## Crystals that contain zinc: locating a crystal with a prescribed band gap

Among 10 crystals that contain zinc, the aim was to find one with a band gap of 1.166 eV within 0.090 eV. The band gap was calculated for one candidate at a time with PBEsol in Quantum ESPRESSO. Values of the mean nearest-neighbour distance from earlier calculations are given for all candidates in the table that follows.

\begin{tabular}{lrr}
\hline
candidate & structure & mean nearest-neighbour distance (Å) \\
\hline
TiZnCdSnO6 & R3 & 1.9805 \\
BaSrZnP2 & Cmc2\_1 & 2.7157 \\
MgZnCd2Te4 & P222\_1 & 2.7190 \\
NaZnP & P4/nmm & 2.6347 \\
ZnPb3S4 & Pm-3m & 2.8646 \\
Mg2ZnAu3 & P-3m1 & 2.7528 \\
Ba2ZnWO6 & Fm-3m & 2.1367 \\
ZnHg2Te3 & I-4m2 & 2.7354 \\
ZnCd5S6 & R3 & 2.4393 \\
ZnCoO3 & R-3 & 1.8776 \\
\hline
\end{tabular}

Earlier results for crystals that contain zinc had shown a tendency for those with a larger mean nearest-neighbour distance to have a smaller band gap, and the search made use of this.

A first calculation for Mg2ZnAu3 yielded a band gap of 0.000 eV. The next candidate, Ba2ZnWO6, was chosen for its smaller mean nearest-neighbour distance of 2.1367 Å, because the previous value was too low. It gave 2.969 eV. Fitting a straight line to the last two points gave a mean nearest-neighbour distance of roughly 2.5108 Å for the target. The candidate nearest to this, ZnCd5S6 (2.4393 Å), gave 1.155 eV. This matched the target of 1.166 eV within the tolerance, so this crystal was the one being looked for.